### Finding the strain along [11-20] under uniaxial stress that gives HfSe2 (CdI2 type) a wanted density

Question: at what strain along [11-20] under uniaxial stress is the density of HfSe2 (CdI2 type) equal to 7.952 g/cm³, within 0.008 g/cm³? Method: LDA calculations with GPAW 26.7.0. Only the settings -1.6, -0.8, 0, +0.8 and +1.6 % are available for runs.

We start at -1.6 % and get 8.101 g/cm³.

So far the result is too high. We know that stretching a crystal usually lowers its density, so we move to -0.8 % and get 8.057 g/cm³.

Draw a straight line through the last two results: it hits the target near +1.11 %. The nearest setting we can use is +0.8 %, and it gives 7.974 g/cm³.

From the last two runs, a linear estimate puts the target at about +1.22 %. At +1.6 %, the nearest available setting, the result is 7.935 g/cm³.

Here the search ends without a match. The results for +0.8 % and +1.6 % bracket 7.952 g/cm³, but neither is close enough. The best available is +1.6 %, giving 7.935 g/cm³. Straight-line interpolation puts the target at about +1.25 %.

The table below lists all runs described above, in the order in which they were made.

```
strain (%)  density (g/cm³)
-1.6                  8.101
-0.8                  8.057
0.8                   7.974
1.6                   7.935
```